Target: a mean nearest-neighbour distance of 2.8670 Å for BiSb3Te2Se4 (Pm), within 0.0020 Å, to be reached by adjusting the biaxial strain in the (001) plane. Runs use PBE+D3(BJ) in VASP. Runs are possible only at -3, -1.5, 0, +1.5 and +3 %.

The first run, at −1.5 %, gives 2.8434 Å. Next run: 0 %, chosen because the value is too low and stretching a crystal usually moves its atoms apart. It gives 2.8565 Å.

A linear estimate from the last two runs points to about +1.2 %. The closest available setting, +1.5 %, gives 2.8662 Å. Target reached within the tolerance after three runs, so no further runs are needed.